### Co (fcc): setting the product of resistivity and mean free path by varying the pressure

For Co (fcc), the pressure is sought at which the product of resistivity and mean free path comes to 4.24 ×10⁻¹⁶ Ω m² (within 0.01 ×10⁻¹⁶ Ω m²). Calculations with PBEsol in VASP were used for this. Calculations can be carried out at 0, 5, 10 and 20 GPa only.

The initial run was done at 0 GPa and yields 4.44 ×10⁻¹⁶ Ω m². The first run was made at an extreme of the available settings, and its result was too high. Only settings on one side therefore remain, so 10 GPa was tried next. This gave 4.33 ×10⁻¹⁶ Ω m². A straight line through the last two runs reaches the target at about 18.2 GPa. The nearest available setting is 20 GPa, which gives 4.25 ×10⁻¹⁶ Ω m². That lies within the tolerance, and no further runs were needed.